The band gap of ZrHf2TiO8 (P2) is to be brought to 3.29 eV, within 0.02 eV, by adjusting the biaxial strain in the (001) plane. Each setting is calculated with PBEsol using VASP. Calculations are available only at the following settings: -2, -1, 0, +1 and +2 %.

A first calculation at +2 % gives 2.79 eV.

The search proceeds to 0 % and obtains 3.02 eV. This follows from the first run, made at the edge of the range, having returned too low a value, which left only one side to explore.

The last two runs, joined by a straight line, point to about -2.3 %. The nearest setting that can be used is -2 %, giving 3.28 eV.

This value is acceptable, being within the tolerance, and the search concludes with three runs in all.